Which of the crystals of space group Fddd meets a target density

Here we search 9 crystals of space group Fddd for a density of 2.2 g/cm³, to within 0.3 g/cm³. Each candidate is calculated in turn with LDA, using the unnamed plane-wave code. Already known for all candidates is the mean atomic mass, listed below.

```
candidate  mean atomic mass (u)
S                            32
SiO2                         20
Al2Ru                        52
Mo                           96
Ni                           59
TiGe2                        64
V                            51
TiSi2                        35
Nb                           93
```

Among crystals of space group Fddd, a higher mean atomic mass has mostly gone with a higher density in earlier results. That is used here to pick candidates. The first candidate is Al2Ru, with a density of 6.4 g/cm³. That is too high, so a crystal with a lower mean atomic mass is next: SiO2, whose mean atomic mass is 20 u. It gives 2.5 g/cm³. The candidate SiO2 meets the target with 2.5 g/cm³, after two runs.